# Formation energy across crystals that contain lanthanum and choice of a crystal with the wanted value

The aim is to identify, among 9 crystals that contain lanthanum, one with a formation energy of -3.1039 eV/atom (within 0.1000 eV/atom), calculating candidates one after another with LDA in VASP 6.6.1.

From earlier calculations, the volume per atom is already known for every candidate. These values are collected below.

| candidate | structure | volume per atom (Å³) |
|---|---|---|
| La2Al3In | Pmm2 | 23.75 |
| LaAl2BiO6 | Imm2 | 10.54 |
| LaAlO3 | R-3c | 10.54 |
| LaPd2Ge2 | I4/mmm | 18.63 |
| LaAl2BiO6 | P4_2/mcm | 10.48 |
| La2ScNb | Pmm2 | 24.53 |
| LaNdO3 | P3m1 | 14.85 |
| LaInO3 | P3m1 | 13.85 |
| LaY | WC type | 31.30 |

Since, for crystals that contain lanthanum, a larger volume per atom has mostly been found together with a higher formation energy, this trend served as a guide for the choice. The first candidate is LaY, with a calculated formation energy of 0.0432 eV/atom. The value lies above the target. The search therefore moves to LaPd2Ge2, whose volume per atom of 18.63 Å³ is smaller, and obtains -0.8901 eV/atom. As the value is above the target, LaAl2BiO6 (P4_2/mcm) is chosen next for its smaller volume per atom of 10.48 Å³, and it gives -3.1446 eV/atom. Because this result lies within the tolerance, this crystal is the one sought, identified after three runs.